This search went through 15 crystals of four elements to find one with a transverse speed of sound of 4.682 km/s, within 0.090 km/s, with the transverse speed of sound obtained for each candidate in turn from PET-OMat-S calculations in UPET.

Before the search, the mean atomic mass of every candidate was already known. The values are listed here.

| candidate | structure | mean atomic mass (u) |
|---|---|---|
| InFeBi2O6 | R3 | 68.46 |
| TiIrWMo | F-43m | 129.97 |
| Li2MnCo3O8 | R3m | 26.69 |
| SiGeSn4N8 | Pm | 49.12 |
| ZrHfCrN3 | I4mm | 60.62 |
| TaNbMoC3 | Imm2 | 67.64 |
| TaWMo2N2 | P4mm | 97.45 |
| AlInB4N6 | P3m1 | 22.42 |
| Y2ScInN4 | C2/m | 49.20 |
| IrRuW2O10 | Cm | 58.64 |
| TiAl2CoPt2 | Amm2 | 91.82 |
| AlGa2AuP4 | Pm | 60.91 |
| Hf2NbMoC4 | R3m | 74.23 |
| Li12MoTeN8 | P-4m2 | 19.04 |
| Ti2NbAl12Mo | P4/mmm | 38.02 |

Among crystals of four elements, earlier results indicated that the transverse speed of sound was mostly lower where the mean atomic mass was higher. The search was guided by this.

The search began with TiIrWMo. Its transverse speed of sound was calculated as 2.679 km/s. Because the last result was too low, Hf2NbMoC4, with a lower mean atomic mass of 74.23 u, was calculated next and gave 4.068 km/s. A straight line through the last two results put the target at a mean atomic mass of about 49.59 u. Of the candidates left, Y2ScInN4 came nearest, at 49.20 u, and it gave 4.031 km/s. Y2ScInN4 did not follow the rule of thumb, and its result ended further from the target. The mean atomic mass therefore did not fully decide the outcome, and we carried on. Since the value was too low, the next candidate had a lower mean atomic mass. This was Li2MnCo3O8, with a mean atomic mass of 26.69 u, and it gave 3.563 km/s. With Li2MnCo3O8, the result moved away from the target although the rule of thumb suggested otherwise, so the mean atomic mass was not the only factor at work. The search continued. With the result too low, we chose Li12MoTeN8, whose mean atomic mass of 19.04 u was lower. Its calculation gave 4.687 km/s. This crystal met the requirement, and no further candidates were checked.